This search looks for the strain along [0001] under uniaxial stress that gives Si2Ge (P3m1) a mean nearest-neighbour distance of 2.401 Å, within 0.001 Å. All runs use PW91 in GPAW. Only a fixed set of settings is available for runs, namely -1, 0, +1 and +2 %.

We start at 0 % and get 2.395 Å. Given that stretching a crystal usually moves its atoms apart, and with the last value too low, the search moves on to +2 %. That run gives 2.408 Å. A linear estimate based on the last two runs lands at about +0.9 %. The run at the nearest setting, +1 %, gives 2.401 Å. This falls inside the tolerance, so the search is finished.